# Finding the biaxial strain in the (111) plane that gives CsI (rock salt) a chosen birefringence

For CsI (rock salt), which biaxial strain in the (111) plane gives a birefringence of -0.0104, within 0.0008? We answer this with calculations in VASP, using PBE+D3(BJ). All structures had first been relaxed with PBEsol, and the calculations were then done on them. Only the settings 0, +1, +2 and +3 % are available for calculation.

We begin at 0 %, which gives 0.0000. With the first setting already at the limit of the range and its result too high, every remaining candidate lies on one side. Next in line is +2 %, with a result of -0.0101. Since this is close enough to -0.0104, the search ends at this point.